At which share of Se replaced by S does the band gap of HfSe2 (single layer) reach 0.799 eV, within 0.070 eV? Calculations with PBEsol in PySCF 2.15.1 answer this. The available runs use 0, 25, 62.5, 87.5 and 100 %, and nothing lies in between.

The search begins at 62.5 %, which gives 0.651 eV. We need a second point, because the value is too low and one run does not show the way. At 0 % we get 0.460 eV. The direction is wrong, so we switch sides and calculate at 87.5 %. The result is 0.980 eV. The target of 0.799 eV lies between the results for 62.5 % and 87.5 %, two neighbouring settings, but neither result falls within the tolerance. The closest is 62.5 %, with 0.651 eV. A straight line between the two results reaches the target at about 74 %.